**Finding a chosen band gap in one of the crystals that contain zinc**

Search over 10 crystals that contain zinc. Target band gap: 1.50 eV within 0.07 eV. Each candidate is a separate PBE calculation in CP2K 2026.2. Relaxation of the structures preceded these runs and used PBEsol.

Already available for all candidates: the mean atomic mass.

```
candidate	mean atomic mass (u)
ZnCd5BiAsP2 (Amm2)	97.3
CaZnSi2O6 (C2/c)	25.8
Zn6Cd2Se3S5 (P3m1)	63.4
ZnCd2Te2Se (P3m1)	104.1
Zn3SnO4 (Cm)	47.4
Ba2Ca2Zn3HgO8 (P4/mmm)	55.0
LiZn3SbO6 (R-3c)	38.3
LiZnSb (P6_3mc)	64.7
ZnCdSiTe4 (I-4)	102.3
HfZn2PbO6 (R3)	61.2
```

Among crystals that contain zinc, a higher mean atomic mass mostly goes with a smaller band gap. This is known from earlier results. The search uses it to pick candidates.

Candidate 1 is Ba2Ca2Zn3HgO8. The calculated band gap is 0.00 eV. That is too low. Next comes a crystal with a lower mean atomic mass: LiZn3SbO6, at 38.3 u. It gives 1.55 eV. This crystal fits. The search is complete after two runs.